Using SevenNet with SevenNet-l3i5, we change the biaxial strain in the (111) plane for InAs (rock salt) until its density lies within 0.006 g/cm³ of 6.562 g/cm³. Calculations are limited to the settings -0.8, 0, +0.8 and +1.6 %.

The run at 0 % comes first and returns 6.601 g/cm³.

The value so far is too high. Since stretching a crystal usually lowers its density, the next setting is +1.6 %, which gives 6.521 g/cm³.

A linear estimate based on the last two runs gives about +0.78 %. The closest setting available is +0.8 %, with 6.560 g/cm³.

That meets the target 6.562 g/cm³ within the tolerance. Search complete after three runs.